Here's a search for the biaxial strain in the (001) plane at which Ta3NbO10 (Amm2) has a band gap of 4.92 eV (tolerance 0.01 eV). All runs are HSE06@PBE, done in GPAW. Before these calculations, the structures had been relaxed with PBEsol, which is another method. The calculations can only be done at -3.6, -2.4, -1.2 and 0 %. Any answer has to come from that set.

The first run, at 0 %, gives 4.64 eV. That first value was too low, and because it came from the setting at the edge of the range, there's just one direction left to try. -1.2 % came next and gave 4.76 eV.

From the last two runs, a linear estimate gives about -2.8 %. The next run is at -2.4 %, the closest setting available, and it gives 4.86 eV. The linear estimate from the last two runs is about -3.1 %. I used the nearest available setting, -3.6 %, and got 4.92 eV. This one is inside the tolerance, which ends the search.